Results of the effective hole mass search over crystals of four elements

Among 12 crystals of four elements, I looked for one with an effective hole mass of 1.406 mₑ, within 0.050 mₑ, calculating one at a time with LDA in VASP. Relaxation of the structures was done earlier, with r2SCAN.

Here is the band gap for each candidate, taken from earlier calculations:

\begin{tabular}{lrr}
\hline
candidate & structure & band gap (eV) \\
\hline
BeCdSeS & Pmm2 & 1.37 \\
ZnGa2SnN4 & I-42m & 0.75 \\
KLaZr2O6 & Amm2 & 3.10 \\
SrTiAl2O6 & P4/mmm & 0.33 \\
Ba2ZnGe2O7 & P-42\_1m & 3.12 \\
CaInAsO & P6\_3mc & 0.70 \\
Ba2CdSe2F2 & P-4m2 & 1.68 \\
Cs2SnPbF6 & P4/mmm & 1.80 \\
MgInAsSe & R3m & 0.43 \\
GaInCdS4 & Ama2 & 1.07 \\
Ga3InCd2S8 & C2 & 0.94 \\
CaAlAsO & P6\_3mc & 2.01 \\
\hline
\end{tabular}

The guide here was a trend from earlier results for crystals of four elements, in which a larger band gap mostly comes with a larger effective hole mass.

Starting with Cs2SnPbF6, I got an effective hole mass of 0.276 mₑ.

The value was below the target. Going to a larger band gap meant Ba2ZnGe2O7, at 3.12 eV, which gave 3.045 mₑ.

A linear estimate from the last two results gives a band gap of about 2.34 eV. The nearest candidate still left was CaAlAsO (2.01 eV), which gave 0.319 mₑ.

To bring the value up, I chose KLaZr2O6, with a larger band gap of 3.10 eV, and it gave 1.384 mₑ.

This one fits, and the search ended after four runs.